# Among crystals with the rutile structure: a crystal with a specified lattice parameter a

Target: a lattice parameter a of 4.57 Å, within 0.08 Å, among 9 crystals with the rutile structure. Each candidate is calculated in turn using r2SCAN in the unnamed code. The mean atomic mass of each candidate is already known and is listed below.

```
candidate  mean atomic mass (u)
RuO2                      44.36
CrO2                      28.00
GeO2                      34.88
SnSe2                     92.22
MgH2                       8.77
SiO2                      20.03
WSe2                     113.93
HgBr2                    120.13
SnO2                      50.24
```

The choice is guided by earlier results for crystals with the rutile structure: where the mean atomic mass is higher, the lattice parameter a is mostly larger too.

The search starts with WSe2, which gives 6.14 Å. Too high, so the search moves to a lower mean atomic mass and takes SnO2, with 50.24 u. The result is 4.76 Å. A linear estimate from the last two results places the target near a mean atomic mass of 41.47 u. The closest remaining candidate is RuO2, at 44.36 u, which gives 4.48 Å. Search closed without a match. On the results so far and the rule guiding the search, the wanted crystal should have a mean atomic mass between 44.36 u and 50.24 u, but none of the untried candidates falls within that range. The nearest result was that of RuO2, at 4.48 Å.